For MgS (P6_3mc), the pressure is varied until the change in volume per atom comes to −4.5 % within 0.3 %. Method: PBEsol, program: VASP. Only the settings 1.5, 3, 4.5 and 6 GPa are available for calculation.

At 4.5 GPa, −6.5 % is obtained.

This is too low. The direction is not known from one run, so a second run is made at 3 GPa. It gives −4.6 %. At 3 GPa, −4.6 % lies within the tolerance. The search ends after two runs.